The aim here is to find the biaxial strain in the (0001) plane at which the volume per atom of NbVSiC (R3m) reaches 12.860 Å³, within 0.010 Å³. This is done with calculations using PBE in GPAW 26.7.0. Calculations can only be carried out at the following settings: -1.5, -1, -0.5 and 0 %.

The search starts at -0.5 %, where the result is 12.928 Å³.

At this stage the value is too high. Since stretching a crystal usually gives it more volume, the search moved to -1 %, and the calculation there gave 12.864 Å³. With this value inside the tolerance, the search is finished.